Among 9 crystals of four elements, we look for one with a band gap of 0.62 eV within 0.09 eV. PBEsol calculations in GPAW 26.7.0 with local orbitals handle one candidate after the other. Before these calculations, we relax all crystal structures with PBE.

The table below lists the mean atomic mass of each candidate, which is already known.

\begin{tabular}{lrr}
\hline
candidate & structure & mean atomic mass (u) \\
\hline
ZrMoH2O6 & R-3 & 29 \\
LiFeAs2O7 & C2 & 30 \\
ZrHgB2O6 & R-3 & 41 \\
AlGa6As5P2 & Cm & 63 \\
ScNbPb2O6 & Amm2 & 65 \\
GaCoCuAs & Pmn2\_1 & 67 \\
TaFePb2O6 & Pmm2 & 75 \\
AlGa3As2P2 & Fmm2 & 56 \\
MgCu2GeTe4 & I-4 & 92 \\
\hline
\end{tabular}

In earlier results, crystals of four elements whose mean atomic mass is higher mostly show a band gap that is smaller. The choice of candidates relies on this. The first candidate is GaCoCuAs, with a band gap of 0.00 eV. To raise the value, the next candidate is AlGa3As2P2, with a lower mean atomic mass of 56 u. It gives 1.11 eV. The last two results, joined by a straight line, point to a mean atomic mass of about 61 u. Of the candidates left, AlGa6As5P2 lies closest with 63 u. It gives 0.68 eV. After three runs, AlGa6As5P2 reaches 0.68 eV, within the tolerance.